# Screening of crystals that contain lutetium for a target minimum direct gap

Among 11 crystals that contain lutetium, one with a minimum direct gap of 4.98 eV, within 0.10 eV, is to be found. Candidates are calculated one at a time with r2SCAN in VASP. The crystal structures had been relaxed with a different method, PBE, before these calculations.

Known in advance for all candidates is the mean atomic mass, given in the following table.

\begin{tabular}{lr}
\hline
candidate & mean atomic mass (u) \\
\hline
SrLuGaO4 (I4mm) & 56.6 \\
LuAl2BiO6 (R32) & 53.4 \\
LaLu2YO6 (P-3m1) & 67.4 \\
LuYAl2O6 (Pmma) & 41.4 \\
LuAlGa2O6 (R3) & 43.7 \\
LuSc2AlO6 (R3) & 38.8 \\
LaLuAl2O6 (Imm2) & 46.4 \\
LuYO3 (P6\_3/mmc) & 62.4 \\
La2LuTaO7 (Cmmm) & 67.8 \\
Lu2ScInN4 (R3m) & 70.7 \\
LuY2ClO4 (P4/mmm) & 56.5 \\
\hline
\end{tabular}

The choice was guided by earlier results for crystals that contain lutetium: where the mean atomic mass is higher, the minimum direct gap is mostly smaller.

For LuYO3, taken first, the minimum direct gap is 3.92 eV. The value lies below the target. A lower mean atomic mass is therefore sought, and LuAl2BiO6, at 53.4 u, gives 3.04 eV. The result for LuAl2BiO6 moved away from the target, against the rule of thumb. So the mean atomic mass is not all that counts. The search continues. Since the last value falls short of the target, a candidate with a lower mean atomic mass is chosen. LuSc2AlO6 (38.8 u) gives 4.99 eV. The crystal sought has been found.